### Finding a crystal with the wanted elastic constant C11 among crystals that contain vanadium

The question was which of 15 crystals that contain vanadium had an elastic constant C11 of 395 GPa, within 20 GPa. I calculated the elastic constant C11 for one candidate at a time with PET-MAD-S 1.6 in UPET. Values of formation energy for all candidates were available from earlier calculations, as follows:

| candidate | formation energy (eV/atom) |
|---|---|
| V3WP4 (P-3m1) | -0.774 |
| Ti2VC3 (I4/mmm) | -0.893 |
| TiV2C3 (P-3m1) | -0.749 |
| HfTiVN3 (P3m1) | -1.703 |
| TaVC2 (P-6) | -0.151 |
| VB2 (P6/mmm) | -0.802 |
| V4Au5 (I4/mmm) | 0.043 |
| VTlC2 (R3m) | 0.889 |
| V4MoSi3 (I4/mcm) | -0.560 |
| Hf2VN3 (P-3m1) | -1.685 |
| NbVPC (P-6m2) | -0.835 |
| Zr3VRu3Si2 (P-62m) | -0.768 |
| TaVSi2 (R-3m) | -0.052 |
| TaV2CN2 (P3m1) | -1.014 |
| V3WAs4 (P-3m1) | -0.378 |

Earlier results for crystals that contain vanadium showed that those with a higher formation energy mostly had a lower elastic constant C11, so I used that to guide the choice.

The first candidate was HfTiVN3, and its elastic constant C11 came out as 416 GPa.

Too high, so I moved to a higher formation energy and tried Hf2VN3, whose formation energy is -1.685 eV/atom. The result was 417 GPa.

The step to Hf2VN3 led away from the target, against expectation, so the formation energy did not tell the whole story. The search continued. Since the value was too high, I went for TaV2CN2, with a higher formation energy of -1.014 eV/atom. It came out at 586 GPa.

The step to TaV2CN2 led away from the target, against expectation, so the formation energy did not tell the whole story. The search continued. Since the value was too high, I went for TaVSi2, with a higher formation energy of -0.052 eV/atom. It came out at 248 GPa.

A straight line through the last two results put the target at a formation energy of about -0.470 eV/atom. Of the crystals left, V4MoSi3 came nearest (-0.560 eV/atom), and it gave 409 GPa.

Since that was close enough to 395 GPa, this crystal was the one sought.